This search targets a volume per atom of 14.4 Å³, within 0.1 Å³, for Sr2ZrHfO6 (Amm2). The variable is the pressure, and PBE calculations in VASP supply each value. We restrict the runs to 0, 2, 4 and 6 GPa, and no intermediate settings are computed.

We begin at 6 GPa and obtain 13.9 Å³. The search now has a value that is too low. Because pressure lowers the volume per atom, it turns to 4 GPa, and this run produces 14.0 Å³. The last step goes the right way but not far enough, so the next run moves further, to 2 GPa, and gives 14.2 Å³. The two most recent runs define a straight line that meets the target at about 0.0 GPa. The run at 0 GPa, the nearest available setting, gives 14.4 Å³. This is within the tolerance of the target value, so the search ends.